We're looking through 8 crystals of two elements for a band gap of 8.3 eV, with a tolerance of 0.3 eV. The band gap of each candidate is calculated with AK13 in VASP as we go. Before any of these calculations, the crystal structures had been relaxed with HSE06+D3, which is another method.

Already known for each candidate is its mean atomic mass, shown below.

```
candidate  structure  mean atomic mass (u)
CS2           rutile                    25
MoSe2            R3m                    85
CO2           rutile                    15
SiS2       CdI2 type                    31
Te2C        P4_2/mnm                    89
CO2             Pnma                    15
WS2         P6_3/mmc                    83
InSe             R3m                    97
```

Here is what guides the choice: among crystals of two elements, a higher mean atomic mass mostly goes with a smaller band gap, going by earlier results.

Starting with MoSe2, we get a band gap of 1.3 eV.

The result lies below the target. The next candidate therefore has a lower mean atomic mass, namely CO2 (rutile) at 15 u, and gives 8.4 eV.

That matches 8.3 eV, so the search ends here after two runs.